Here the goal is a density of states near the Fermi level of 0.26 states/eV per atom for TaWTe4 (single layer), to within 0.01 states/eV per atom, by adjusting the biaxial strain in its plane. I did the calculations with PBE in Quantum ESPRESSO 7.5. My runs are limited to -1.5, -0.75, 0, +0.75 and +1.5 %, with nothing in between.

My first run was at 0 %, which gives 0.29 states/eV per atom.

This is above the target, but one run isn't enough to know where to go, so the second run was at +0.75 %, giving 0.32 states/eV per atom.

A straight line through the last two runs reaches the target at about -0.75 %. The nearest setting I can use is -0.75 %, which gives 0.26 states/eV per atom.

That falls inside the tolerance, and the search took three runs in total.

If it helps, all the runs mentioned above are collected below, oldest first.

| strain (%) | DOS within 0.2 eV of the Fermi level (states/eV per atom) |
|---|---|
| 0 | 0.29 |
| 0.75 | 0.32 |
| -0.75 | 0.26 |